How we picked a crystal by its minimum direct gap from crystals of three elements

Among 10 crystals of three elements, we looked for a crystal whose minimum direct gap came to 3.0 eV, to within 0.1 eV, running HSE06 in VASP 6.6.1 for one candidate at a time. The structures we used had already been relaxed with rev-vdW-DF2, a different method from the one used here. What we knew going in was the mean atomic mass of each candidate, shown below.

| candidate | structure | mean atomic mass (u) |
|---|---|---|
| AlB5N6 | Amm2 | 13.8 |
| La2GeI2 | R-3m | 120.8 |
| Pb2SO | P-4m2 | 115.6 |
| Mo2Te3Se | P3m1 | 108.9 |
| SnPb3O4 | Pm | 100.5 |
| MgSnO2 | Imma | 43.8 |
| Mg3CdS4 | P4mm | 39.2 |
| AlSiTe | R-3m | 60.9 |
| Al3B5N8 | Pmm2 | 15.4 |
| Ge2SeS | Pmc2_1 | 64.1 |

The choice was guided by earlier results for crystals of three elements, where those with a higher mean atomic mass mostly had a smaller minimum direct gap. First up was Al3B5N8. Its minimum direct gap was 4.9 eV. That was too high, so the next crystal had a higher mean atomic mass. It was AlSiTe, with 60.9 u, and it gave 1.9 eV. Joining the last two results with a straight line, we put the target at a mean atomic mass of roughly 44.2 u. We took MgSnO2, the closest one left at 43.8 u, and got 2.9 eV. So this crystal was the one, and the search ended.